The band gap of crystals that contain germanium: looking for a match

The task is to find, among 13 crystals that contain germanium, one whose band gap equals 3.194 eV to within 0.200 eV. Candidates are calculated one after another with r2SCAN, using the unnamed code. The candidates are listed below together with their mean atomic mass, which is known beforehand.

| candidate | structure | mean atomic mass (u) |
|---|---|---|
| Cs2RbGe3I9 | P-3m1 | 114.1 |
| WMoSi2Ge2 | Amm2 | 80.2 |
| TiGeO4 | Pmc2_1 | 30.7 |
| Ge5C7 | Cm | 37.3 |
| Hf3Si4GeO16 | P1 | 40.7 |
| Mg4ZrGeO8 | I-4 | 27.8 |
| BaIn2AuGe | I4mm | 127.3 |
| GeSnPb4 | P3m1 | 170.0 |
| SiGeO4 | P6_3 | 27.5 |
| TiGeO4 | P6_3mc | 30.7 |
| LaScGe | I4/mmm | 85.5 |
| TiGe3O8 | P-4m2 | 32.8 |
| ZnCdGeO4 | Pmma | 44.9 |

For crystals that contain germanium, earlier work suggests a general tendency: where the mean atomic mass is higher, the band gap is mostly smaller. The search makes use of this.

Calculated first, WMoSi2Ge2 has a band gap of 0.000 eV. With the value below the target, SiGeO4 is chosen for its lower mean atomic mass of 27.5 u. Its result is 5.168 eV. The target should lie near a mean atomic mass of 47.6 u, by a straight line through the last two results. ZnCdGeO4 has 44.9 u, the nearest value left. The calculation gives 1.327 eV. Linear estimation gives a mean atomic mass of about 36.4 u for the target. Among the candidates left, Ge5C7 lies nearest at 37.3 u, and its result is 0.000 eV. The result for Ge5C7 moved away from the target, against the rule of thumb, so the mean atomic mass is evidently not all that counts. The search continues. Since the value is too low, the next candidate should have a lower mean atomic mass. TiGeO4 (Pmc2_1), with 30.7 u, gives 3.168 eV. That matches the target of 3.194 eV, so this crystal is the one being looked for.